At what biaxial strain in the (010) plane does the volume per atom of ReMo3S8 (Pmm2) reach 18.226 Å³, within 0.040 Å³? To be settled by r2SCAN+D3(BJ) calculations in VASP. The available settings are -1.6, -0.8, 0, +0.8 and +1.6 %. No runs are possible between or beyond them.

Run 1, at 0 %, gives 17.810 Å³.

As the value is too low and stretching a crystal usually gives it more volume, the search moves to +0.8 %. This gives 18.024 Å³.

A straight line through the last two runs reaches the target at about +1.56 %. Nearest available setting is +1.6 %, which gives 18.242 Å³.

Inside the tolerance, so search finished. Total: three runs.